For Se (P3_121), the biaxial strain in the (0001) plane is varied until the calculated density equals 5.53 g/cm³ within 0.02 g/cm³. All runs use PBE+D3(BJ) in Quantum ESPRESSO. Calculations are available only at the settings -2, -1, 0, +1 and +2 %.

The initial run is made at +2 % and gives 5.22 g/cm³.

It is established that stretching a crystal usually lowers its density. Since the value so far is too low, the search moved to 0 %, where the calculation gave 5.38 g/cm³.

A straight line through the last two runs reaches the target at about -1.9 %. The nearest available setting is -2 %, which gives 5.54 g/cm³.

This is close enough to the target of 5.53 g/cm³, and the search stops.